This entry records the search for the biaxial strain in the (0001) plane at which the in-plane stress of Si9Ge (R3m) reaches 3.166 GPa, within 0.600 GPa. Each run is a Tersoff calculation performed in LAMMPS. Calculations are available only at the following settings: -3, -1.5, +1.5 and +3 %.

The first run, at -1.5 %, gives -3.285 GPa. So far the result is too low. It is known that more stretching needs more tensile stress. The search therefore moves to +3 %, which yields 5.812 GPa. A straight line through the last two runs reaches the target at about +1.7 %. The nearest available setting is +1.5 %, which gives 3.041 GPa. This lies within the tolerance around the target of 3.166 GPa, and the search ends after three runs.